## Selecting from crystals that contain nitrogen by band gap

Among 9 crystals that contain nitrogen, we looked for a band gap of 5.15 eV, within 0.10 eV. The band gap was computed with HSE06@PBE in GPAW for one candidate at a time. Structural relaxation had been done with PBEsol before these calculations. The mean atomic mass of each candidate is known and given in the table.

\begin{tabular}{lrr}
\hline
candidate & structure & mean atomic mass (u) \\
\hline
Y2Al4GaInN8 & C2/m & 36.40 \\
Si5PbN8 & R-3m & 32.83 \\
GaIn3C6N12 & R3 & 29.74 \\
AlGa2B3N6 & Cm & 23.57 \\
Si3Ge3N8 & Cc & 29.59 \\
Al2GaP2N & Imm2 & 33.27 \\
NaNO3 & R-3c & 17.00 \\
Cs2Zr2Au2PN3 & Fmm2 & 91.52 \\
B3P2N & Cmc2\_1 & 18.06 \\
\hline
\end{tabular}

Among crystals that contain nitrogen, a higher mean atomic mass mostly goes with a smaller band gap, according to earlier results. This trend guided the search. The first calculation, for Si3Ge3N8, gives 4.91 eV. The result falls short of the target. AlGa2B3N6, with its lower mean atomic mass of 23.57 u, gives 4.29 eV. The result for AlGa2B3N6 moved away from the target, against the rule of thumb. The mean atomic mass is not all that counts. To raise the result, we chose NaNO3, whose mean atomic mass is lower (17.00 u). This gives 5.19 eV. This is the crystal that was sought.